The search concerns 11 crystals of space group R3, of which one with a band gap of 0.9 eV (within 0.1 eV) is wanted. Each band gap is calculated separately with PBE in GPAW 26.7.0.

The formation energy of each candidate is known from earlier calculations and is listed below.

```
candidate  formation energy (eV/atom)
Mn3CrGe4                        −0.08
NaLiNbPS6                       −0.65
LaScBi2O6                       −2.27
HfTiMn2O6                       −2.45
MnSnS3                          −0.44
SiGe7                            0.16
ZrSi5C6                         −0.14
V3CrO6                          −2.11
Cu5AuCl6                        −0.32
BaZrFe2O6                       −2.15
Fe4TeS7                         −0.40
```

For crystals of space group R3, a higher formation energy has mostly been found together with a smaller band gap. The next candidate is chosen on this basis. The first candidate is LaScBi2O6, for which a band gap of 3.0 eV is obtained. The result exceeds the target, and a candidate with a higher formation energy is therefore chosen, namely SiGe7 (0.16 eV/atom). It yields 0.0 eV. From a linear estimate through the last two results, the target corresponds to a formation energy of about −0.57 eV/atom. The closest remaining candidate is NaLiNbPS6, with −0.65 eV/atom, which yields 0.7 eV. This is too low, so a crystal with a lower formation energy is taken next: V3CrO6, with −2.11 eV/atom. It gives 0.0 eV. For V3CrO6, the value departs from the target against expectation. Evidently more than the formation energy matters, and further candidates are calculated. As the value is too low, BaZrFe2O6 is calculated next, its formation energy being lower at −2.15 eV/atom. The result is 0.9 eV. This crystal matches the target of 0.9 eV, and the search is stopped.